For SnO2 (rutile), the question is what biaxial strain in the (001) plane gives a density of 6.359 g/cm³, within 0.020 g/cm³. Runs at different settings were calculated in Quantum ESPRESSO 7.5 with PBE+D3(BJ). No settings other than 0, +1.5, +3 and +4.5 % can be used in the calculations.

The first run, at 0 %, gives 6.767 g/cm³. The current result is too high. From physics it is known that stretching a crystal usually lowers its density. Following this, the next run used +3 % and gave 6.496 g/cm³.

Drawing a straight line through the last two results puts the target at about +4.5 %. The closest available setting is +4.5 %, and there the value is 6.359 g/cm³. This meets the target of 6.359 g/cm³ within the tolerance, and the search ends.